We seek a crystal among 11 films with (010) faces with an ionisation energy of 6.3 eV, within 0.1 eV. The ionisation energy is computed for one candidate at a time. The calculations use PBEsol in Quantum ESPRESSO 7.5. Each candidate's band gap was calculated before. The values are listed here.

| candidate | crystal structure | film | band gap (eV) |
|---|---|---|---|
| AlGaInAs3(010) | Cm | 4.1 Å | 1.62 |
| Si3Sn(010) | Fmm2 | 4.8 Å, H-capped | 0.96 |
| Mg2SnO4(010) | Pbam | 4.9 Å | 2.96 |
| Si3Ge4C(010) | Cm | 9.4 Å | 0.19 |
| YIn2Cu3O6(010) | C2/m | 15.2 Å | 0.83 |
| AlBN2(010) | Cm | 6.8 Å | 1.91 |
| Li2ZnGeO4(010) | C2/m | 7.3 Å | 2.29 |
| Mg2ZnO3(010) | Immm | 6.3 Å | 2.45 |
| Ta2O5(010) | Pmmn | 6.5 Å | 1.92 |
| GeSnSb2Te3Se2(010) | Cm | 5.9 Å | 0.73 |
| BaSr4O5(010) | Immm | 5.2 Å | 2.17 |

Among films with (010) faces, a larger band gap mostly goes with a higher ionisation energy. Earlier results show this. We use it to pick the next candidate.

1. The first calculation is for Si3Sn(010). It yields 5.0 eV.
2. The value falls short of the target. We pick a larger band gap. Mg2ZnO3(010) has 2.45 eV and yields 5.0 eV.
3. The value is too low. We choose Mg2SnO4(010), whose band gap is larger, at 2.96 eV. It returns 6.2 eV.

This matches the target of 6.3 eV. The crystal sought is found after three runs.